MgZn3O4 (Pm): volume per atom as controlled by share of Zn replaced by Cd

Target: a volume per atom of 13.8 Å³ ± 0.2 Å³ for MgZn3O4 (Pm). The setting varied is share of Zn replaced by Cd, and each run is an r2SCAN calculation in GPAW 26.7.0. The available settings are limited to 0, 33.3, 66.7 and 100 %.

The first run, at 100 %, gives 15.1 Å³. The first run used a setting at one end of the available range, and its value was too high. Only settings on one side therefore remain, and the next is 66.7 %, which gives 13.9 Å³. That lies close enough to 13.8 Å³, and the search stops after two runs.